The question is at which biaxial strain in the (10-10) plane the mean nearest-neighbour distance of Al2GaInO6 (R3) reaches 1.8892 Å, within 0.0020 Å. This can be answered with calculations using PBEsol in Quantum ESPRESSO. Runs can be set up at -3.6, -2.4, -1.2 and 0 %, but not at any setting other than these.

The first calculation is at 0 % and yields 1.9128 Å.

The value so far is too high. Since stretching a crystal usually moves its atoms apart, the next setting to try is -1.2 %, which gives 1.9006 Å.

A straight line through the last two runs reaches the target at about -2.3 %. The nearest available setting is -2.4 %, which gives 1.8883 Å.

That is within tolerance of the target, so the search stops here.